We looked for the biaxial strain in the (11-20) plane at which GeSn4C3 (P3m1) has a strain normal to the plane of 0.5 %, to within 0.1 %, using LDA in CP2K. Runs were only possible at -1.5, -0.75, +0.75 and +1.5 %.

A first run was made at -1.5 % and gave 1.0 %. Because a crystal that is stretched in a plane usually gets thinner across it and the last result was too high, the next setting followed directly: +0.75 %. Its run gave -0.5 %. From a linear estimate through the last two runs, the target lay at about -0.75 %. We ran the nearest available setting, -0.75 %, and got 0.5 %. This was within the tolerance, so the search ended after three runs.